**Finding the biaxial strain in the (100) plane that gives VCoO4 (Cmmm) a specified strain normal to the plane**

The task is to find the biaxial strain in the (100) plane at which the strain normal to the plane of VCoO4 (Cmmm) reaches 0.897 %, within 0.080 %. This is answered by calculations with PBEsol in VASP. Calculations can be carried out only at the following settings: -2, -1, +1 and +2 %.

The search begins at +2 %, where the result is -0.794 %.
It is known that a crystal that is stretched in a plane usually gets thinner across it. As the value so far is too low, the next setting lies on the side this indicates, and the run at -1 % gives 0.423 %.
A linear estimate from the last two results places the target at about -2.2 %. The closest setting available, -2 %, gives 0.872 %.
The target is thus met within the tolerance, and the search concludes after three runs.

All of the runs discussed above appear in the following table, in chronological order.

| strain (%) | normal strain (%) |
|---|---|
| 2 | -0.794 |
| -1 | 0.423 |
| -2 | 0.872 |